### Search for a target substitution energy among bismuth-doped crystals

The search covers 8 bismuth-doped crystals, with the goal of a substitution energy of 8.62 eV to within 0.30 eV. Candidates are calculated one by one with HSE06 as implemented in the unnamed code. Earlier calculations give the distance to the site's neighbours of each candidate, as listed in the following table.

```json
[
  {"candidate": "CdSnO3", "crystal structure": "Pnma", "defect": "Bi-doped, cell of 40 atoms", "mean distance to neighbours (Å)": 2.167},
  {"candidate": "ZrSiO4", "crystal structure": "I4_1/amd", "defect": "Bi-doped, cell of 48 atoms", "mean distance to neighbours (Å)": 2.019},
  {"candidate": "In2Si2O7", "crystal structure": "C2/m", "defect": "Bi-doped, cell of 33 atoms", "mean distance to neighbours (Å)": 2.361},
  {"candidate": "SiO2", "crystal structure": "C2/c", "defect": "Bi-doped, cell of 24 atoms", "mean distance to neighbours (Å)": 2.080},
  {"candidate": "Zn2Sn2Sb3As", "crystal structure": "C2", "defect": "Bi-doped, cell of 32 atoms", "mean distance to neighbours (Å)": 2.820},
  {"candidate": "Al", "crystal structure": "fcc", "defect": "Bi-doped, cell of 36 atoms", "mean distance to neighbours (Å)": 3.007},
  {"candidate": "ZrCo2Si2", "crystal structure": "I4/mmm", "defect": "Bi-doped, cell of 25 atoms", "mean distance to neighbours (Å)": 2.990},
  {"candidate": "SrSc2O4", "crystal structure": "Cmcm", "defect": "Bi-doped, cell of 42 atoms", "mean distance to neighbours (Å)": 2.333}
]
```

The choice is guided by earlier results for bismuth-doped crystals, in which a larger distance to the site's neighbours was mostly accompanied by a lower substitution energy.

Starting with Bi-doped Al, the search obtains a substitution energy of 1.61 eV.

This is too low, so the next candidate should have a smaller distance to the site's neighbours: Bi-doped CdSnO3, with 2.167 Å. It gives 3.34 eV.

Because the last result is too low, the search moves to a crystal with a smaller distance to the site's neighbours, namely Bi-doped ZrSiO4 (2.019 Å). The result is 9.82 eV.

A linear estimate from the last two results suggests a distance to the site's neighbours of roughly 2.046 Å. The closest remaining candidate is Bi-doped SiO2 (2.080 Å), which yields 8.06 eV.

The search ended without a match. Judging from the results so far and the rule that guided the search, the sought crystal should have a distance to the site's neighbours between 2.019 Å and 2.080 Å, but none of the untried candidates falls in that range. The closest result, 8.06 eV, belonged to Bi-doped SiO2.